# A screen of crystals that contain sodium for a chosen band gap

We screened 10 crystals that contain sodium for a band gap of 4.304 eV, within 0.200 eV, by calculating one candidate at a time with r2SCAN+rVV10 in VASP 6.6.1.

The following table lists the candidates together with their volume per atom, taken from earlier calculations.

```json
[
  {"candidate": "NaN3", "structure": "R-3m", "volume per atom (Å³)": 13.875},
  {"candidate": "NaAl2As2", "structure": "R-3m", "volume per atom (Å³)": 22.024},
  {"candidate": "Na2TaNbO6", "structure": "C2", "volume per atom (Å³)": 13.208},
  {"candidate": "Na4Se5S", "structure": "Cm", "volume per atom (Å³)": 23.712},
  {"candidate": "NaCdF3", "structure": "cubic perovskite", "volume per atom (Å³)": 16.521},
  {"candidate": "NaSn2As2", "structure": "R-3m", "volume per atom (Å³)": 25.432},
  {"candidate": "NaBi2", "structure": "cubic Laves", "volume per atom (Å³)": 33.956},
  {"candidate": "Na8S3O", "structure": "Pm-3m", "volume per atom (Å³)": 20.189},
  {"candidate": "Na2S3", "structure": "Cmc2_1", "volume per atom (Å³)": 20.605},
  {"candidate": "Na2ClF", "structure": "P4/mmm", "volume per atom (Å³)": 17.309}
]
```

Candidates were chosen according to earlier findings for crystals that contain sodium, in which a larger volume per atom mostly accompanied a smaller band gap.

The first candidate was Na2S3, with a calculated band gap of 1.491 eV.

As the result was too low, Na2TaNbO6 followed, with a smaller volume per atom of 13.208 Å³. It gave 4.321 eV.

The search among crystals ended here, as this candidate matched the target within the tolerance.